**Finding a target density of states near the Fermi level among crystals that contain zirconium**

Which of 10 crystals that contain zirconium has a density of states near the Fermi level of 0.402 states/eV per atom, within 0.020 states/eV per atom? The density of states near the Fermi level is calculated for one candidate at a time, with PBE in GPAW. The geometry was not relaxed here. That step used LDA beforehand. Known beforehand is the mean atomic mass of each candidate:

```
candidate   structure  mean atomic mass (u)
ZrRu2MoN2        P4mm                 69.55
ZrSi2            Fddd                 49.13
ZrTiSiGe           Pm                 59.95
ZrMoCN           P3m1                 53.30
ZrV2W3           Cmmm                124.10
ZrTa2Fe        P4/mmm                127.24
Zr2HfTiSi4       Pmm2                 65.14
ZrTiN          Pmn2_1                 51.03
Zr3Ag3Sn2        P4mm                104.34
ZrNbC            P2/m                 65.38
```

Among crystals that contain zirconium, a higher mean atomic mass mostly goes with a higher density of states near the Fermi level. Earlier results show this. We use it to pick the next candidate.

The search begins with ZrMoCN. It gives 0.380 states/eV per atom. This falls short. A higher mean atomic mass should help, so ZrTiSiGe is tried. Its mean atomic mass is 59.95 u, its result 0.270 states/eV per atom. ZrTiSiGe did not follow the trend. Its result lies further from the target. Clearly mean atomic mass is only part of the picture. The search goes on. Since the value falls short, the search moves to ZrRu2MoN2, whose mean atomic mass of 69.55 u is higher. It gives 0.783 states/eV per atom. Draw a straight line through the last two results. It reaches the target near a mean atomic mass of 62.42 u. The closest remaining candidate is Zr2HfTiSi4 (65.14 u), which gives 0.406 states/eV per atom. The result matches 0.402 states/eV per atom within the tolerance. The search among the crystals stops here.